## Screening of crystals of space group P4/nmm for a given density

Among 11 crystals of space group P4/nmm, a crystal with a density of 6.803 g/cm³, within 0.200 g/cm³, is sought. Candidates are calculated one after another with r2SCAN+SOC, using the unnamed plane-wave code. The mean atomic mass is already known for each candidate and is listed in the following table.

| candidate | mean atomic mass (u) |
|---|---|
| TaSiP | 80.0 |
| TaSiAs | 94.7 |
| NbSiAs | 65.3 |
| NbWC | 96.3 |
| MoSiAs | 66.3 |
| Cu2Sb | 83.0 |
| NbSiC | 44.3 |
| Lu2BiN | 143.2 |
| HfAg | 143.2 |
| Lu2BiAs | 158.5 |
| TaSiSb | 110.3 |

For crystals of space group P4/nmm, the density is mostly higher where the mean atomic mass is higher, according to earlier results. This relation informs the selection.

The first calculation concerns Cu2Sb. Its density comes out at 8.526 g/cm³.

To bring the result down, a candidate with a lower mean atomic mass is needed. The next calculation is for NbSiC, with a mean atomic mass of 44.3 u, and gives 6.188 g/cm³.

A straight line through the last two results puts the target at a mean atomic mass of about 54.5 u. Of the remaining candidates, NbSiAs comes closest (65.3 u), and it gives 6.693 g/cm³.

This crystal is therefore the one sought, and the search ends here.